Finding the biaxial strain in the (100) plane that gives Li2TaNbO6 (C2) the wanted minimum direct gap

Here we search for the biaxial strain in the (100) plane that gives Li2TaNbO6 (C2) a minimum direct gap of 4.09 eV, within 0.01 eV. Each run is a calculation with SCAN in VASP 6.6.1. A different method, r2SCAN, was used earlier to relax the crystal structures. The available settings are -1, 0, +1 and +2 %, and runs can only be done at these values.

The first run, at 0 %, gives 4.17 eV.
Since the value is too high and we do not yet know which way to go, we add a run at +2 %, which gives 4.29 eV.
A straight line through the last two runs reaches the target at about -1.3 %. The nearest setting available is -1 %, and it gives 4.09 eV.
This result is within the tolerance, and we are done after three runs.